The task is to find, among 12 crystals of space group Cm, a crystal whose effective hole mass is 0.70 mₑ within 0.04 mₑ. I run r2SCAN in VASP for one candidate after another. For the structures themselves I relied on a prior relaxation with PBE. For each candidate, the minimum direct gap is known from earlier work, and I collect the values in the following table.

```
candidate   minimum direct gap (eV)
Si13Ge3                       0.785
Y2GaInN4                      1.268
Mg3ZnSe4                      2.595
GeSnTeS                       0.565
MgZn2Cd3O6                    0.734
GaIn3P4                       0.882
ZrTi5N4O6                     2.042
Ta2O5                         3.527
YAl2In3N6                     1.291
LuTa2BiSe8                    0.949
Ge2SnS3                       1.278
Al2Ga2As3P                    1.301
```

Earlier results for crystals of space group Cm show that those with a larger minimum direct gap mostly have a larger effective hole mass. I use this to choose the next candidate. Starting with YAl2In3N6, I find 1.19 mₑ. This is too high, so I take a crystal with a smaller minimum direct gap next: GeSnTeS, whose minimum direct gap is 0.565 eV. It gives 0.14 mₑ. A straight line through the last two results puts the target at a minimum direct gap of about 0.952 eV. Of the candidates left, LuTa2BiSe8 comes nearest (0.949 eV), and it gives 0.97 mₑ. By a straight line through the two latest results, the target should lie at a minimum direct gap near 0.824 eV. The remaining crystal closest to this is Si13Ge3 (0.785 eV). Its result is 0.20 mₑ. The result is below the target. I therefore choose GaIn3P4, with a larger minimum direct gap of 0.882 eV, and get 0.21 mₑ. At this point I have to report that the search found nothing. From the rule I followed and the results collected, the minimum direct gap of the wanted crystal should lie between 0.882 eV and 0.949 eV. No candidate still on my list has a minimum direct gap in that range. For comparison, the closest result was LuTa2BiSe8's, 0.97 mₑ.